Finding a crystal with a chosen mean nearest-neighbour distance among crystals that contain tin

The task is to find, among 11 crystals that contain tin, a crystal with a mean nearest-neighbour distance of 1.8305 Å to within 0.0400 Å. Each candidate is calculated in turn with PET-OMAD-S in UPET.

Each candidate's mean atomic mass, already known, appears in the table below.

```
candidate            mean atomic mass (u)
SnPb4Se2S3 (I4/mmm)                120.16
HfTiSn2O6 (Fm-3m)                   55.98
Ge2SnPb2C (Imm2)                   115.06
Hf3SnO8 (P-43m)                     65.18
SnPb3Se4 (P4/mmm)                  132.02
Si2Sn (P6/mmm)                      58.29
GeSn (Cm)                           95.67
Ba2ZrSnO6 (Fm-3m)                   58.06
Cu2SnPbTe4 (I-4)                   120.43
HfSi2SnO8 (Cmmm)                    40.11
Si2SnC3 (Imm2)                      35.15
```

Previous results for crystals that contain tin suggest that their mean nearest-neighbour distance mostly rises with the mean atomic mass, being larger where the mean atomic mass is higher. This relation guided which candidates were tried.

The search starts with Si2Sn, for which the mean nearest-neighbour distance is 2.6339 Å.

To bring the result down, we choose a crystal with a lower mean atomic mass, HfSi2SnO8 at 40.11 u, which gives 1.8410 Å.

This crystal therefore meets the target of 1.8305 Å, which completes the search after two runs.